Films with (110) faces that contain boron: a search by density of states near the Fermi level

In this exercise I search 12 films with (110) faces that contain boron for a density of states near the Fermi level of 0.61 states/eV per atom, within 0.02 states/eV per atom, calculating one candidate at a time with PBE in GPAW 26.7.0. Here is the mean nearest-neighbour distance of each candidate, as known from previous calculations.

```
candidate	crystal structure	film	mean nearest-neighbour distance (Å)
VB(110)	–	8 Å, V at the surface	2.100
FeCoNi2B2(110)	Fmm2	3.6 Å	1.954
Ta2V3B5(110)	–	8 Å, Ta at the surface	2.139
Sc2BC2(110)	I4/mmm	4.7 Å	1.768
Nb2V3B5(110)	–	8 Å, Nb at the surface	2.139
ZnRuB4(110)	Pmm2	9.8 Å	1.826
LaB5P(110)	P4mm	5.9 Å	1.847
Hf2V3B5(110)	–	8 Å, Hf at the surface	2.144
V2BC(110)	P4/mmm	6.3 Å	2.056
Be2B(110)	antifluorite	9.7 Å	1.942
MoB4(110)	Immm	10.2 Å	1.833
AlBAs2(110)	C2/m	10.5 Å	2.077
```

To pick candidates, I rely on what earlier results show for films with (110) faces that contain boron: those with a larger mean nearest-neighbour distance mostly have a higher density of states near the Fermi level. I begin the search with Be2B(110) and obtain 0.26 states/eV per atom. Since the value is too low, I move to Hf2V3B5(110), whose mean nearest-neighbour distance is larger at 2.144 Å. The result is 0.64 states/eV per atom. I need a lower value, so I go to a crystal with a smaller mean nearest-neighbour distance. For Ta2V3B5(110), with 2.139 Å, I get 0.61 states/eV per atom. This is the crystal I was looking for, so the search ends after three runs.